# Hf2Ti2C3N (R3m): setting the mean nearest-neighbour distance by changing the strain along [1-100] under uniaxial stress

The target is a mean nearest-neighbour distance of 2.1993 Å for Hf2Ti2C3N (R3m), with a tolerance of 0.0003 Å. The strain along [1-100] under uniaxial stress is varied, and each setting is calculated with PET-OMAD-S in UPET. Only the values -1.6, -0.8, 0, +0.8 and +1.6 % can be sampled in the calculations.

The first run, at 0 %, gives 2.1981 Å. The value is too low at this point. We moved to +0.8 %, since stretching a crystal usually moves its atoms apart. The new value is 2.1987 Å. The last two runs, joined by a straight line, point to about +1.60 %. At +1.6 %, the nearest available setting, the result is 2.1994 Å. This is within the tolerance of the target. The search ends here.